We look for a density of 11.7 g/cm³, within 0.3 g/cm³, among 14 crystals that contain zinc. One crystal is calculated at a time. The method is r2SCAN+D3(BJ), and the program is GPAW 26.7.0. For every candidate, the mean atomic mass is already available. The list follows.

```
candidate      structure  mean atomic mass (u)
Zn2Be2TeSe3         Pmm2                 64.16
ZnBeTeSe            Pmm2                 70.24
ZnCdSeS             P3m1                 72.21
ZnO          zinc blende                 40.69
Zn4TeSe3            Amm2                 78.25
CaZn2As2           P-3m1                 64.14
ZnHg             WC type                132.99
ZnCdSe2              R3m                 83.93
ZnCdSe2            P-4m2                 83.93
ZnSe           NiAs type                 72.18
ZnPS3               C2/m                 38.51
ZnSe            wurtzite                 72.18
Zn2AgAu          Heusler                108.90
ZnTe         zinc blende                 96.49
```

Earlier results for crystals that contain zinc show a trend. Those with a higher mean atomic mass mostly have a higher density. This trend guides the choice of candidates.

The first crystal tried is ZnCdSe2 (R3m), with a density of 5.5 g/cm³. The result is below the target. The next candidate should have a higher mean atomic mass. That is ZnHg, at 132.99 u, which gives 11.5 g/cm³. The search is complete after two runs. This crystal meets the target.